The task is to find which of 10 crystals that contain nitrogen has a Debye temperature of 602.22 K, within 20.00 K. The Debye temperature is calculated for one candidate at a time, with PET-OMat-S in UPET.

What we know beforehand is the mean atomic mass of every candidate, listed here:

\begin{tabular}{lr}
\hline
candidate & mean atomic mass (u) \\
\hline
KSbN2O8 (R-3) & 26 \\
TiW5N6 (C2/m) & 88 \\
AlInSbN (R3m) & 69 \\
W2P3N (Cm) & 79 \\
Zr4AlN3 (P6\_3/mmc) & 54 \\
TaRuCN (P3m1) & 77 \\
Sc3AlInN5 (C2/m) & 35 \\
V4WCN4 (P3m1) & 46 \\
Y2Al3GaN6 (P1) & 34 \\
TaCrN2 (P-6m2) & 65 \\
\hline
\end{tabular}

Within crystals that contain nitrogen, those with a higher mean atomic mass have in earlier results mostly shown a lower Debye temperature, so the mean atomic mass serves as a guide when choosing among the candidates.

The search starts with TiW5N6, for which the result is 399.72 K.

The value is too low. A lower mean atomic mass should help, so we take TaCrN2, whose mean atomic mass is 65 u, and obtain 607.89 K.

The search is thus finished after two runs, since this crystal is the one we set out to find.